## Target volume per atom of Ta3CN2 (Amm2): scan over biaxial strain in the (010) plane

This search looked for the biaxial strain in the (010) plane at which Ta3CN2 (Amm2) had a volume per atom of 11.688 Å³, within 0.010 Å³. All runs used PET-OMAD-S in UPET 0.3.1. Runs could be carried out only at 0, +0.5, +1 and +1.5 %.

We started at 0 %, which gave 11.471 Å³. The result was too low, and it is known that stretching a crystal usually gives it more volume. The search therefore moved to +0.5 %, which gave 11.543 Å³.

The last two runs, joined by a straight line, pointed to about +1.51 %. The next run was therefore made at +1.5 %, the nearest available setting, and gave 11.692 Å³. This was within the tolerance, and the search ended there.